### Finding the biaxial strain in the (001) plane that gives CsKY2Cd2N4 (I-42m) a chosen volume per atom

For CsKY2Cd2N4 (I-42m), we want to find the biaxial strain in the (001) plane at which the volume per atom comes to 24.2 Å³, within 0.1 Å³. We answer this with calculations using PET-MAD-S 1.6 in UPET. Before we look for an answer, keep in mind that calculations can only be run at a fixed set of settings, namely -1.6, -0.8, 0, +0.8 and +1.6 %.

The first run, at 0 %, gives 23.9 Å³. The value so far is too low. We know that stretching a crystal usually gives it more volume, so the next setting should lie on the side this points to. We try +0.8 %, which gives 24.2 Å³. Because this is within the tolerance, the search is finished after two runs.